## Searching crystals that contain osmium for a wanted minimum optical phonon frequency

Goal: among 9 crystals that contain osmium, one with a minimum optical phonon frequency of 113.9 cm⁻¹, within 3.0 cm⁻¹. I run SevenNet-l3i5 in SevenNet on the candidates one after the other. Listing the bulk modulus of each candidate, taken from calculations done before:

| candidate | structure | bulk modulus (GPa) |
|---|---|---|
| K2LiOs2O6 | R-3 | 67.08 |
| Ru3OsB8 | Amm2 | 257.58 |
| Rh3OsB8 | Amm2 | 282.74 |
| NbCo3Cu3Os | P-4m2 | 189.45 |
| FeOsSb3As | Pm | 112.47 |
| Ni3Os | I4/mmm | 331.12 |
| Na2OsSe4 | P-62m | 28.57 |
| Fe3OsB8 | Amm2 | 243.80 |
| Os4Si3Ge | R3 | 162.75 |

For crystals that contain osmium, earlier results suggest that when the bulk modulus is higher, the minimum optical phonon frequency is mostly higher as well. That guides my next pick. Candidate 1 is Ni3Os. Result: 181.5 cm⁻¹. Too high. I moved to NbCo3Cu3Os, whose bulk modulus is lower (189.45 GPa), and got 63.8 cm⁻¹. The linear estimate from the last two results is a bulk modulus of about 249.75 GPa. The closest remaining candidate is Fe3OsB8, at 243.80 GPa, which gives 109.8 cm⁻¹. A straight line through the last two results puts the target at a bulk modulus of about 248.64 GPa. Among those left, Ru3OsB8 comes nearest (257.58 GPa), and it gives 113.7 cm⁻¹. That matches 113.9 cm⁻¹ within tolerance, so I have my crystal.